# Biaxial strain in the (10-10) plane needed for a given minimum direct gap of CaMg2Sb2 (P-3m1)

The question is at which biaxial strain in the (10-10) plane the minimum direct gap of CaMg2Sb2 (P-3m1) reaches 1.43 eV, within 0.01 eV. Calculations with PBEsol in VASP 6.6.1 answer it. Runs are available only at -1.2, 0, +1.2 and +2.4 %.

The first setting is 0 %. It gives 1.36 eV. This is below the target. A second run at −1.2 % is needed to see the trend. It gives 1.28 eV.

From a straight line through the last two runs, the target lies at about +1.0 %. At +1.2 %, the nearest setting, the result is 1.43 eV. The target of 1.43 eV is reached within the tolerance. The search ends here after three runs.

The runs are summarized in the table below. They appear in the order in which they were carried out.

| strain (%) | minimum direct gap (eV) |
|---|---|
| 0 | 1.36 |
| −1.2 | 1.28 |
| 1.2 | 1.43 |